### The band gap of crystals of space group Cm and the search for a wanted value

This section follows a search among 14 crystals of space group Cm for a band gap of 3.440 eV, within 0.100 eV, in which the candidates are calculated one at a time with SCAN in GPAW. All structures had first been relaxed with r2SCAN, and the present calculations were carried out on these relaxed structures. The mean atomic mass is already known for every candidate and is listed in the table below.

```
candidate    mean atomic mass (u)
Ge8Te5Se3                    91.0
Ga5AsP4                      54.7
Al3Ga2InN6                   34.9
CaMg2CdS4                    41.2
Y3Sc2AlN6                    39.0
AlIn3N4                      53.4
In6SbAs3P2                   91.4
GeSn                         95.7
Y3Sc2InN6                    46.3
ScZn2Al3O8                   27.5
Cd4TeSe3                    101.8
Ge3Sn2Te3S2                  90.2
CrW2MoC4                     70.5
CaMg2CdSe4                   64.6
```

Earlier results for crystals of space group Cm show that those with a higher mean atomic mass mostly have a smaller band gap. This guides the choice among the candidates. The search starts with Ga5AsP4, and the result is 1.745 eV. The value is below the target, and the next candidate is therefore ScZn2Al3O8, whose mean atomic mass of 27.5 u is lower. Its result is 3.437 eV. This is the crystal that was sought, and the search ends here.